We seek, among 12 crystals that contain titanium, one whose volume per atom is 17.0 Å³ within 0.3 Å³, calculating the volume per atom of one candidate at a time with PET-OMat-S in UPET. The mean atomic mass of each candidate is already known:

| candidate | structure | mean atomic mass (u) |
|---|---|---|
| Ti2MoN3 | P-3m1 | 39.0 |
| ZrTiMo2Si4 | Pmm2 | 55.4 |
| Ti3MoN4 | Cmmm | 36.9 |
| TiPbS3 | cubic perovskite | 70.2 |
| TiWC | Pna2_1 | 81.2 |
| Ti2NbSiC2 | P-6m2 | 40.1 |
| HfTi3WC5 | R3m | 56.6 |
| HfTi2VO8 | P2/m | 37.8 |
| Ti3SiN2 | Amm2 | 33.3 |
| TiMnTlPt | F-43m | 125.6 |
| TiWSiC | R3m | 68.0 |
| Ti3Ag | Cu3Au type | 62.9 |

In earlier results for crystals that contain titanium, the volume per atom is mostly larger where the mean atomic mass is higher. This is used to select among the candidates.

First candidate: TiWC, with a volume per atom of 12.6 Å³.

Since the last result is too low, the next candidate has a higher mean atomic mass: TiMnTlPt, at 125.6 u, giving 17.0 Å³.

This crystal is the one sought, and the search ends.